Status of the search among crystals that contain platinum for a wanted elastic constant C33

This search covers 13 crystals that contain platinum. The target is an elastic constant C33 of 376 GPa, with a tolerance of 10 GPa, and I calculate the candidates singly with SevenNet-l3i5 in SevenNet 0.13.0. For each candidate, the formation energy from earlier calculations is listed below.

| candidate | structure | formation energy (eV/atom) |
|---|---|---|
| CoPt2W2Si4 | P3m1 | -0.1392 |
| Cs4PtRhF12 | P-3m1 | -2.2426 |
| FeNi4Pt2 | R-3m | 0.0641 |
| CoNiCu3Pt | P4mm | 0.0294 |
| Fe5Co4Pt | P4/mmm | -0.1220 |
| Mg2Pt3O8 | R-3m | -1.1619 |
| Fe3Ni3Pt2 | P-4m2 | -0.1379 |
| In2AuPtGe2 | R-3m | -0.2645 |
| Ni3PdPt2Si6 | P4mm | -0.5021 |
| Mg2Pt | P6_222 | -0.6729 |
| Cu6PtRh | P-6m2 | -0.0612 |
| Co2Pt3Si10 | I4/mmm | -0.4853 |
| FePtP | P-62m | -0.2749 |

Earlier results for crystals that contain platinum show that those with a higher formation energy mostly have a higher elastic constant C33, and I used this to guide my choice.

The first calculation, for Co2Pt3Si10, gives 179 GPa. Since the result is too low, I moved to FeNi4Pt2, whose formation energy is higher at 0.0641 eV/atom. The result is 377 GPa. This crystal is the one that matches the target of 376 GPa, so the search is complete.